Searching crystals that contain gallium for a given elastic constant C44

Here the task is to find, among 10 crystals that contain gallium, a crystal whose elastic constant C44 is 71 GPa, with a tolerance of 3 GPa. Each candidate is calculated separately with SG4, running VASP. I start from the volume per atom of the candidates, which is known from earlier calculations:

| candidate | volume per atom (Å³) |
|---|---|
| MgGa2O4 (spinel) | 10.433 |
| Al4GaAs3P2 (I-4m2) | 21.699 |
| Ga3CuP2S2 (P-4m2) | 19.102 |
| Sc2GaCu (P4/mmm) | 17.589 |
| Al4GaAs3N2 (I-4m2) | 17.029 |
| GaAgHg2Te4 (I-42m) | 32.076 |
| Sc2AlGa (P4/mmm) | 18.547 |
| Ga2TeS2 (I4_1md) | 24.913 |
| Ga3CuP2Se2 (P-4m2) | 20.683 |
| Zn2GaAgTe4 (I-42m) | 28.769 |

Earlier results tell me that, for crystals that contain gallium, the elastic constant C44 mostly goes down when the volume per atom goes up. This guides which candidate I try next.

The first candidate is Ga3CuP2S2. It gives 54 GPa.

The value falls short, so I look for a smaller volume per atom and pick Sc2GaCu, at 17.589 Å³. Its result is 71 GPa.

That is within the tolerance, so this is the crystal I was looking for.